Finding a target formation energy among crystals of space group P2_1

This memo tracks a search through 8 crystals of space group P2_1 for a formation energy of -2.7414 eV/atom, within 0.1000 eV/atom. Each candidate is run separately with r2SCAN in GPAW 26.7.0. For reference, the known values of mean atomic mass are:

<table>
<tr><th>candidate</th><th>mean atomic mass (u)</th></tr>
<tr><td>ZrHfSn2O8</td><td>52.9</td></tr>
<tr><td>PtRuSiGe</td><td>99.2</td></tr>
<tr><td>PdRuSiGe</td><td>77.1</td></tr>
<tr><td>RuMoGe2</td><td>85.6</td></tr>
<tr><td>ZrTiO4</td><td>33.8</td></tr>
<tr><td>Pd2Sb2PBr</td><td>94.5</td></tr>
<tr><td>NiRuSiGe</td><td>65.1</td></tr>
<tr><td>SiGe4Sn</td><td>72.9</td></tr>
</table>

Earlier work on crystals of space group P2_1 gives a useful rule of thumb: higher mean atomic mass, mostly higher formation energy. That is what steers the next pick. For the first candidate, PtRuSiGe, the formation energy is -0.3831 eV/atom. Above target, so on to NiRuSiGe, where the mean atomic mass is lower (65.1 u). It gives -0.4014 eV/atom. The result is above target, so a lower mean atomic mass is called for. ZrTiO4 has 33.8 u and comes out at -3.4870 eV/atom. Below target, so on to ZrHfSn2O8, where the mean atomic mass is higher (52.9 u). It gives -2.7786 eV/atom. So this is the one, and the search ends here.